Selecting a crystal by electron–phonon coupling constant from crystals of space group Amm2 that contain germanium

Among 8 crystals of space group Amm2 that contain germanium, which one reaches an electron–phonon coupling constant of 0.09 within 0.01? r2SCAN calculations in the unnamed plane-wave code test one candidate at a time.

The table gives the Drude plasma energy of the candidates, known from earlier calculations.

| candidate | Drude plasma energy (eV) |
|---|---|
| W2Si3Ge | 2.646 |
| Ta2Si3Ge | 5.780 |
| VWSi2Ge2 | 3.790 |
| WMoSi2Ge2 | 2.344 |
| La2SiGe | 3.142 |
| V2Si3Ge | 4.837 |
| TaWSi2Ge2 | 4.452 |
| Mo2Si3Ge | 2.225 |

For crystals of space group Amm2 that contain germanium, earlier results link a higher Drude plasma energy to a larger electron–phonon coupling constant in most cases. The choice of the next candidate follows this trend. First comes V2Si3Ge. Its electron–phonon coupling constant is 0.26. The value is too high. With a lower Drude plasma energy of 3.142 eV, La2SiGe is next and gives 0.50. Against the rule of thumb, La2SiGe moved the result away from the target. The Drude plasma energy alone does not decide the outcome. Since the value lies above the target, Mo2Si3Ge is chosen next for its lower Drude plasma energy of 2.225 eV. It yields 0.09. This crystal meets the target of 0.09 within the tolerance and is the one that was looked for.